### Tuning the lattice parameter c of TiVMnFe (P4mm) by pressure

To establish the pressure that gives TiVMnFe (P4mm) a lattice parameter c of 5.7060 Å, within 0.0070 Å, a series of PBEsol calculations is run in VASP. Calculations are available only at 0, 2.5, 5 and 10 GPa.

The first run, at 0 GPa, gives 5.7705 Å. Pressure usually shortens the lattice parameters, as is known. As the value so far is too high, the search continues with 5 GPa, which produces 5.7301 Å.

The last two results, joined by a straight line, point to about 8.0 GPa. The nearest available setting is used, at 10 GPa, and gives 5.6930 Å. The search ends without a setting that satisfies the tolerance. Settings 5 GPa and 10 GPa are neighbours, and the target of 5.7060 Å lies between their results. Of these, 10 GPa comes closest, at 5.6930 Å. Interpolating linearly, the target would be reached near 8.2 GPa.